## Crystals of space group P4mm that contain nickel with a target transverse speed of sound: a computational search

To identify which of 12 crystals of space group P4mm that contain nickel has a transverse speed of sound of 2.75 km/s within 0.03 km/s, we compute the transverse speed of sound of individual candidates sequentially with SevenNet-0 in SevenNet.

Previously calculated values of the mean nearest-neighbour distance are available for all candidates and are reported in the table that follows.

```
candidate,mean nearest-neighbour distance (Å)
ZnAl3FeNi3,2.474
Fe2Co3Ni2Pt7,2.631
FeCo2Ni,2.449
Al5Ni3CuRu,2.522
Mn2Co3Ni3,2.494
Fe2Co3Ni3,2.479
NiAgIr2,2.644
Co2NiAg,2.472
Al5Ni3CuRh,2.516
Al3CoNiRu,2.509
Mn2Fe3Ni4Pd,2.480
Co2Ni3Cu3,2.478
```

As earlier results for crystals of space group P4mm that contain nickel show, candidates whose mean nearest-neighbour distance is larger usually have a transverse speed of sound that is lower. The search is steered by this trend. We begin with Al5Ni3CuRu, for which the transverse speed of sound comes out as 2.25 km/s. With the result too low, FeCo2Ni is selected for its smaller mean nearest-neighbour distance (2.449 Å). Its calculated value is 2.77 km/s. This identifies the crystal sought, and no further candidates need to be examined.